Among 13 crystals that contain phosphorus, the search looks for an estimated Vickers hardness of 5.0 GPa, within 0.1 GPa. Each candidate is calculated in turn with PET-OMAD-S in UPET 0.3.1. Candidates and their mean nearest-neighbour distance, known from earlier calculations:

```
candidate,structure,mean nearest-neighbour distance (Å)
In5As2P3,R3m,2.568
AlGaIn4AsP5,Cm,2.469
In6SbAs4P,P3m1,2.629
Al5In2P7,R3m,2.387
Ga5SbAsP3,R3m,2.395
Al6Sb2AsP3,P3m1,2.432
AlGa3As2P2,Pm,2.381
Al5In3Sb2As2P4,Cm,2.455
AlIn2Sb2P,P3m1,2.613
In4SbAs2P,P-42m,2.623
AlGa2As2P,I-4m2,2.412
Al3Ga3SbAs3P2,Cm,2.417
Al2Ga2Sb3P,Amm2,2.519
```

Earlier results for crystals that contain phosphorus show that those with a larger mean nearest-neighbour distance mostly have a lower estimated Vickers hardness. This guides the choice here.

For AlGa3As2P2, the first candidate, the result is 6.1 GPa. That is too high, so a crystal with a larger mean nearest-neighbour distance is next: AlGaIn4AsP5, at 2.469 Å. It gives 5.0 GPa. This is the crystal that was sought, and the search ends.